This memo sets out a search among 11 crystals that contain gallium for a band gap of 0.8 eV within 0.1 eV, calculating one candidate at a time with LDA in the unnamed plane-wave code.

Values of volume per atom from earlier calculations are available for all candidates and are given here.

| candidate | structure | volume per atom (Å³) |
|---|---|---|
| GaPt3 | Cu3Au type | 14.4 |
| Al2Ga3N5 | P3m1 | 10.7 |
| GaAlN2 | Cm | 10.6 |
| GaN | zinc blende | 11.1 |
| Ga3AlAs4 | P-43m | 22.1 |
| ScGa7N8 | Cm | 11.4 |
| Ga2Cu | P4/mmm | 14.5 |
| GaCuSe2 | chalcopyrite | 20.8 |
| GaP | wurtzite | 19.6 |
| GaInP2 | Cm | 22.0 |
| GaSe | P6_3/mmc | 23.5 |

In crystals that contain gallium, earlier calculations show the band gap tending to be smaller when the volume per atom is larger. Candidates are chosen with this in mind.

1. First candidate: GaInP2, giving a band gap of 1.0 eV.
2. The value exceeds the target. We therefore moved to GaSe, whose volume per atom is larger at 23.5 Å³, and obtained 0.8 eV.

That matches the target of 0.8 eV, so this is the crystal being looked for.